## The band gap of ZnTe (zinc blende) as a function of thickness of a film with (110) faces

The question is which thickness of a film with (110) faces gives ZnTe (zinc blende) a band gap of 1.75 eV, within 0.03 eV. Runs at several settings with PBE in VASP 6.6.1 answer it. All geometries had been relaxed with PBEsol prior to the calculations reported here. For reference, the available settings are 4.3, 8.6, 12.9 and 17.2 Å, and no others.

The first run, at 4.3 Å, gives 2.34 eV. A value above the target at the outermost setting leaves settings on one side only. The next, 8.6 Å, yields 1.90 eV. The last step went the right way but not far enough, so the next run is at 17.2 Å, further on. It gives 1.64 eV. Between 8.6 Å and 17.2 Å the value passes the target, so 12.9 Å is tried next and gives 1.73 eV. With this, the target of 1.75 eV is reached within the tolerance, and no further runs are needed.